Goal: a minimum direct gap of 0.872 eV ± 0.080 eV among 12 crystals of space group P3m1. Candidates are calculated one by one (PBE, GPAW). Structures: relaxed with PBEsol before these calculations.

Known mean atomic mass of each candidate:

| candidate | mean atomic mass (u) |
|---|---|
| AlIn2N3 | 49.8 |
| Mg4TeSeS2 | 46.0 |
| MgBeCdS3 | 40.3 |
| Al2GaIn3P6 | 54.5 |
| MgCdHgS3 | 72.2 |
| Mg5Cd3S8 | 44.7 |
| YScO3 | 36.4 |
| AlIn2P3 | 58.3 |
| ScCuS2 | 43.2 |
| Cd3SeS2 | 80.1 |
| AlIn2As3 | 80.2 |
| ZnBeSe2 | 58.1 |

Earlier results for crystals of space group P3m1 show that those with a higher mean atomic mass mostly have a smaller minimum direct gap. This guides the choice. First: MgBeCdS3, giving 2.138 eV. Too high, hence ZnBeSe2, with mean atomic mass 58.1 u, which is higher. It gives 2.325 eV. Against the rule of thumb, ZnBeSe2 lands further from the target. Mean atomic mass alone does not decide, and the search goes on. To come down, the search turns to a higher mean atomic mass: Cd3SeS2 (mean atomic mass 80.1 u) yields 0.753 eV. Too low. Next is MgCdHgS3, whose mean atomic mass is lower (72.2 u). Result: 0.793 eV. So this crystal is the one sought.